Target band gap of NbBiSe2S2 (single layer): determination of the required biaxial strain in its plane

At which biaxial strain in its plane does the band gap of NbBiSe2S2 (single layer) come to 0.774 eV, within 0.030 eV? This is answered by revPBE calculations carried out in GPAW 26.7.0. Calculations can be carried out only at 0, +1.5, +3 and +4.5 %.

The first run, at 0 %, gives 0.574 eV. A result below the target was obtained at the very first setting, which lay at one end of the range. Only one direction was therefore left open, and +3 % was run next, giving 0.925 eV.

Linear estimation from the last two runs gives about +1.7 %. The run is made at +1.5 %, the closest available, with the result 0.758 eV. With this, 0.774 eV is matched within the tolerance after three runs, and the search is closed.

A complete list of the runs, in chronological order, is given below.

| strain (%) | band gap (eV) |
|---|---|
| 0 | 0.574 |
| 3 | 0.925 |
| 1.5 | 0.758 |